### A target ionisation energy among films that contain silicon

We look for a crystal among 9 films that contain silicon whose ionisation energy is 8.5 eV, to within 0.1 eV. Candidates are calculated one by one with HSE06@PBE in GPAW 26.7.0. The structures used here are not relaxed with the same method. They were relaxed earlier with PBE.

For each candidate, the band gap from earlier calculations is as follows.

| candidate | crystal structure | film | band gap (eV) |
|---|---|---|---|
| Si3Ge(010) | Imm2 | 12.9 Å, H-capped | 1.187 |
| Si2GeN4(010) | P2_1/m | 4.5 Å | 1.765 |
| HfSiO4(010) | Cmmm | 13.1 Å | 3.492 |
| SiGe3(11-20) | R3m | 4.0 Å, H-capped | 2.652 |
| Y2Si2O7(110) | C2/m | 16.3 Å | 5.895 |
| Si5Ge2C(100) | I-4 | 13.2 Å | 0.872 |
| BaSiN2(001) | Cmce | 3.8 Å | 2.313 |
| SiGe4(100) | C2/m | 17.4 Å, H-capped | 1.187 |
| Si5PbC6(10-10) | P31m | 9.6 Å | 2.346 |

The choice is guided by what earlier results show for films that contain silicon: where the band gap is larger, the ionisation energy is mostly higher as well. We start with Si5Ge2C(100). Its ionisation energy is 5.1 eV. The value lies below the target. The next candidate, HfSiO4(010), has a larger band gap of 3.492 eV and yields 8.5 eV. So this is the crystal that was looked for, and no further candidates need to be checked.